Calculations with r2SCAN+rVV10 in the unnamed plane-wave code, made for one candidate at a time, are used to identify which of 13 point defects in crystals that contain tin has a maximum gap near the Fermi level of 0.97 eV, within 0.04 eV.

Each candidate's distance to the site's neighbours, from earlier calculations, appears in the table below.

\begin{tabular}{lrrr}
\hline
candidate & crystal structure & defect & mean distance to neighbours (Å) \\
\hline
SnSb4Te7 & P-3m1 & Ge-doped, cell of 36 atoms & 3.0276 \\
Ge4SnTe4Se & R3m & I-doped, cell of 30 atoms & 3.0746 \\
Zr2AuIrSn2 & R3m & Ru-doped, cell of 24 atoms & 2.7135 \\
GeSnBi4Te8 & C2/m & Br-doped, cell of 28 atoms & 3.0971 \\
Pt2Sn3S10 & C2/m & As-doped, cell of 45 atoms & 2.6517 \\
Sn2Sb2Te4S & P-3m1 & Se-doped, cell of 36 atoms & 3.0519 \\
CdAg2SnSeS3 & Cm & 8.33\% Cl & 2.7644 \\
SnPb3O6 & R-3 & 16.7\% In & 2.1740 \\
Cu2ZnSnS4 & I-4 & Ru-doped, cell of 32 atoms & 2.2557 \\
Sr4SnO6 & R-3c & Pb-doped, cell of 44 atoms & 2.1937 \\
BeSnAs2 & I-42d & 10\% In & 2.6130 \\
NaSnP & P6\_3mc & Bi-doped, cell of 24 atoms & 2.6708 \\
Ge2Sn4Te3Se3 & Pm & Au-doped, cell of 24 atoms & 2.9962 \\
\hline
\end{tabular}

Earlier results for point defects in crystals that contain tin show that those with a larger distance to the site's neighbours mostly have a smaller maximum gap near the Fermi level, and this guides the choice.

For the first candidate, CdAg2SnSeS3 with 8.33% Cl, the maximum gap near the Fermi level comes out as 0.31 eV. Too low a result leads to BeSnAs2 with 10% In, a candidate with a smaller distance to the site's neighbours (2.6130 Å). The calculation gives 0.96 eV. In total two runs were needed to find the crystal that was looked for.